The question considered here is which of 10 crystals that contain nitrogen has an elastic constant C11 of 172.1 GPa, within 20.0 GPa. The elastic constant C11 is calculated for one candidate at a time with r2SCAN in the unnamed code.

Earlier calculations provide the volume per atom for every candidate. These values are given in the following table.

<table>
<tr><th>candidate</th><th>volume per atom (Å³)</th></tr>
<tr><td>VMoN2 (P-6m2)</td><td>9.3</td></tr>
<tr><td>WMoN2 (P-6m2)</td><td>10.2</td></tr>
<tr><td>Ga2In5N7 (R3m)</td><td>14.4</td></tr>
<tr><td>NbMoN2 (P-6m2)</td><td>10.5</td></tr>
<tr><td>TaMoN2 (P-6m2)</td><td>10.4</td></tr>
<tr><td>In3AsN2 (I-4m2)</td><td>19.2</td></tr>
<tr><td>Zn2GaPN4 (I-4)</td><td>10.6</td></tr>
<tr><td>Ga3AsN2 (I-4m2)</td><td>14.6</td></tr>
<tr><td>Sc2AlN3 (I4/mmm)</td><td>10.5</td></tr>
<tr><td>Y3InN (Pm-3m)</td><td>22.3</td></tr>
</table>

For crystals that contain nitrogen, previous results indicate that the elastic constant C11 is mostly lower where the volume per atom is larger. The choice of the next candidate is based on this trend.

The first calculation concerns VMoN2, and the result is 671.5 GPa.

As the result exceeds the target, the next candidate should have a larger volume per atom. Y3InN, with 22.3 Å³, gives 185.8 GPa.

This crystal therefore meets the requirement, and the search ends.